My aim is a crystal among 12 crystals that contain arsenic with an effective electron mass of 0.09 mₑ, give or take 0.01 mₑ. I run PBEsol+D3(BJ) calculations in SIESTA for one candidate after another. Before choosing, I collected the band gap of each candidate from earlier calculations, as shown in the following table.

| candidate | structure | band gap (eV) |
|---|---|---|
| Ga3AlAs4 | I-42m | 1.0 |
| AlGa6Sb2As5 | Cm | 0.3 |
| Ca3AsPO8 | R3m | 4.2 |
| GaInAsP | Pmm2 | 0.4 |
| K5AuAsP | P6_3mc | 0.7 |
| Al2SbAs | R3m | 0.6 |
| Al5As2P3 | R3m | 1.2 |
| Al4InSb2As3 | Cm | 1.1 |
| AlIn2As2P | Imm2 | 0.7 |
| Al3In2Sb2As3 | Cm | 0.8 |
| Al3Sb2As | I-4m2 | 1.0 |
| KMgAs | P4/nmm | 1.5 |

Earlier results for crystals that contain arsenic show that those with a larger band gap mostly have a larger effective electron mass, and I used this to guide my choice.

I started with K5AuAsP. Its effective electron mass comes out as 0.26 mₑ. The value is above the target. I therefore chose AlGa6Sb2As5, with its smaller band gap of 0.3 eV, and got 0.03 mₑ. A straight line through the last two results puts the target at a band gap of about 0.4 eV. Of the remaining candidates, GaInAsP comes nearest (0.4 eV), and it gives 0.04 mₑ. The value is below the target. I therefore chose Al2SbAs, with its larger band gap of 0.6 eV, and got 0.11 mₑ. None of my four runs produced the crystal I was after. The results and the search rule place its band gap between 0.4 eV and 0.6 eV, and no untried candidate on my list has a value there. The closest was Al2SbAs, with 0.11 mₑ.